The search covers 9 crystals of space group I-4. Target: a density of 5.65 g/cm³, within 0.09 g/cm³. Each run is one PET-OMat-S+D3(BJ) calculation in UPET for one candidate. Known in advance: the mean atomic mass of each candidate. Here it is:

| candidate | mean atomic mass (u) |
|---|---|
| Ga4SeC2S | 52 |
| In5AsP4 | 77 |
| ZrSnSe4 | 88 |
| Al5AsP4 | 33 |
| Hg5Te4Se | 159 |
| Al5As4P | 47 |
| MgCdSn2As4 | 84 |
| MgCdSn2Sb4 | 108 |
| MgCdSn2P4 | 62 |

For crystals of space group I-4, a higher mean atomic mass mostly means a higher density. We use this to choose the next candidate.

1. We calculate ZrSnSe4 first. It gives 4.88 g/cm³.
2. The result is below the target. Next: a crystal with a higher mean atomic mass, namely MgCdSn2Sb4 (108 u). Result: 5.18 g/cm³.
3. Since the result is too low, we choose a crystal with a higher mean atomic mass. This is Hg5Te4Se, at 159 u. Its result is 7.78 g/cm³.

Result: no match. By the search rule and the data so far, the mean atomic mass should lie between 108 u and 159 u. The remaining candidates all fall outside this range. Closest result: MgCdSn2Sb4, with 5.18 g/cm³.